Take 16 crystals that contain fluorine. We look for a mean nearest-neighbour distance of 2.42 Å, with a tolerance of 0.03 Å. We calculate one crystal after another with PBEsol in VASP. One thing is known in advance: the mean atomic mass. This table gives it for each candidate.

| candidate | mean atomic mass (u) |
|---|---|
| K2PtF6 (P-3m1) | 43.0 |
| Cs2NaMnF6 (Fm-3m) | 45.8 |
| RbNaF2 (R-3m) | 36.6 |
| MgZnAsF (P3m1) | 45.9 |
| CaSiF6 (Fm-3m) | 22.8 |
| BaMnPF (P4/nmm) | 60.6 |
| Sr2AsF (P4/mmm) | 67.3 |
| KSrSiO3F (P-6m2) | 31.7 |
| Hg2SnF6 (P-62m) | 70.4 |
| BiOF (Fddd) | 81.3 |
| MnF2 (rutile) | 31.0 |
| GaH2F (P4/mmm) | 22.7 |
| LiInF4 (Pbcn) | 33.0 |
| YScF6 (Fm-3m) | 31.0 |
| KVF3 (cubic perovskite) | 29.4 |
| CsNaMnF6 (F-43m) | 36.1 |

Here is a rule of thumb for crystals that contain fluorine. When the mean atomic mass is higher, the mean nearest-neighbour distance is mostly larger, too. Earlier results support this, and we use it to choose. We start with Sr2AsF. The result is 2.68 Å. The value is above the target. Next comes a crystal with a lower mean atomic mass: MgZnAsF, at 45.9 u. Its result is 2.15 Å. Fit a line through the two latest results. It suggests a mean atomic mass of roughly 56.8 u. Among the rest, BaMnPF is closest with 60.6 u. That gives 2.42 Å. This meets 2.42 Å within the tolerance. So the search has found its crystal.